**CdAg3 (P6_3/mmc): choosing the strain along [0001] under uniaxial stress to obtain a given volume per atom**

Calculations with VASP 6.6.1, using PBEsol, are employed to determine the strain along [0001] under uniaxial stress at which the volume per atom of CdAg3 (P6_3/mmc) equals 17.345 Å³ to within 0.010 Å³. Calculations are, however, available only at -1.5, -0.75, 0, +0.75 and +1.5 %, so the answer must be drawn from these settings alone.

A first calculation at 0 % produces 17.319 Å³.

It is known that stretching a crystal usually gives it more volume. As the result obtained so far is too low, the search moves accordingly to +0.75 %, where the value is 17.382 Å³.

The search ends without success. Settings 0 % and +0.75 % are adjacent and bracket the target of 17.345 Å³, yet both results fall outside the tolerance. Of these, 0 % comes closest, giving 17.319 Å³, and a straight line between the two results would meet the target at roughly +0.31 %.